Of 13 crystals that contain gallium, which reaches a band gap of 5.06 eV, within 0.10 eV? Calculations with HSE06@PBE in GPAW 26.7.0 answer this, one candidate at a time. The structures used here were relaxed with r2SCAN in advance.

Each candidate is listed with its known mean atomic mass:

| candidate | structure | mean atomic mass (u) |
|---|---|---|
| Al2GaIn3As6 | Pm | 76.47 |
| GaAlAs2 | P-4m2 | 61.64 |
| Ga4SbAsP2 | Cm | 67.19 |
| GaIn2P3 | Imm2 | 65.38 |
| Ga2InBN4 | P3m1 | 40.14 |
| AlGa7N8 | Cm | 39.19 |
| YGaN2 | P-4m2 | 46.66 |
| LiGaO2 | Pna2_1 | 27.17 |
| Ga4In2SbAs3P2 | P1 | 76.42 |
| GaInSeS | Pmn2_1 | 73.89 |
| Ga3InAs2P2 | Cm | 66.97 |
| Al4GaP4N | Imm2 | 31.56 |
| Ga5InN6 | P3m1 | 45.62 |

Among crystals that contain gallium, those with a higher mean atomic mass have mostly had a smaller band gap in earlier results, and the search uses this.

Starting with YGaN2 gives a band gap of 1.54 eV. The value lies below the target, so LiGaO2 is chosen for its lower mean atomic mass, 27.17 u. It yields 5.01 eV. This is within the tolerance, and the search stops at this crystal after two runs.